**Search over biaxial strain in the (001) plane for the wanted volume per atom of BiSb3Te3Se3 (R3m)**

For BiSb3Te3Se3 (R3m), we are looking for the biaxial strain in the (001) plane that gives a volume per atom of 29.39 Å³ within 0.03 Å³. Each run is a PBE+D3(BJ) calculation in VASP 6.6.1. For now, the set of settings we can run is limited to 0, +0.8, +1.6 and +2.4 %.

The first run, at +2.4 %, gives 29.79 Å³. So far the result is too high. Since stretching a crystal usually gives it more volume, we moved to +1.6 % next, and that gave 29.60 Å³. From the last two points, a straight line hits the target at roughly +0.72 %. The closest setting on offer is +0.8 %, with a result of 29.39 Å³. This is close enough to the target of 29.39 Å³, and we stop after three runs.